Runs with PET-OMat-S in UPET 0.3.1 are used to determine the biaxial strain in the (010) plane at which Si9Ge7 (Pm) has a volume per atom of 21.31 Å³, within 0.08 Å³. The settings open to calculation are limited to -2.4, -1.2, 0, +1.2 and +2.4 %.

A first run at +2.4 % yields 22.58 Å³. At this stage the result is too high. It is known that stretching a crystal usually gives it more volume, so the search moved to +1.2 %, which gave 22.15 Å³. On a linear estimate from the two latest runs, the target lies near -1.1 %. The nearest setting is -1.2 %, giving 21.33 Å³. The result is within the tolerance, and no further runs are needed.